# Identifying a crystal with a specified band gap among crystals that contain magnesium

The aim of this search is to find which of 14 crystals that contain magnesium has a band gap of 2.611 eV, within 0.100 eV. The band gap is calculated for one candidate at a time with PBE+D3(BJ) in SIESTA. Prior to these calculations, the crystal structures had been relaxed with PBEsol.

The table below gives the known mean atomic mass for every candidate.

| candidate | structure | mean atomic mass (u) |
|---|---|---|
| MgAl2S4 | spinel | 29.5 |
| MgZnSi2O6 | C2/c | 24.2 |
| MgCd2HgTe4 | Pm | 120.0 |
| Ca2Mg2OF6 | Pmmn | 23.5 |
| MgCd7O8 | P3m1 | 58.7 |
| MgCdSe2 | I-42d | 73.7 |
| MgCdS2 | P3m1 | 50.2 |
| MgAl4CdS8 | F-43m | 35.8 |
| MgZn2CdO4 | Cm | 41.4 |
| MgZn3O4 | Amm2 | 35.6 |
| MgSiO3 | Ibam | 20.1 |
| Mg2Zn3O5 | Imm2 | 32.5 |
| MgCd4Se5 | I-4m2 | 86.9 |
| MgSn2O5 | Cmcm | 42.7 |

The choice among the candidates draws on earlier results for crystals that contain magnesium, in which those with a higher mean atomic mass mostly have a smaller band gap.

The first candidate is MgCd2HgTe4, whose band gap comes out as 0.849 eV.

Since the value falls short of the target, the next candidate was chosen with a lower mean atomic mass. This is MgCd4Se5, at 86.9 u, and the result was 1.082 eV.

The result lies below the target. Accordingly, MgCd7O8 was selected, whose mean atomic mass of 58.7 u is lower. Its calculation yielded 0.000 eV.

For MgCd7O8, the rule of thumb did not hold: the result moved away from the target. Evidently more than the mean atomic mass is involved, and the search proceeds. Because the result is too low, a candidate with a lower mean atomic mass followed, namely MgSiO3 with 20.1 u. The calculated value is 4.394 eV.

A straight line through the last two results places the target at a mean atomic mass of about 35.8 u. Of the remaining candidates, MgAl4CdS8 comes nearest, at 35.8 u, and it gave 2.575 eV.

This crystal is therefore the one sought, and the search is concluded after five runs.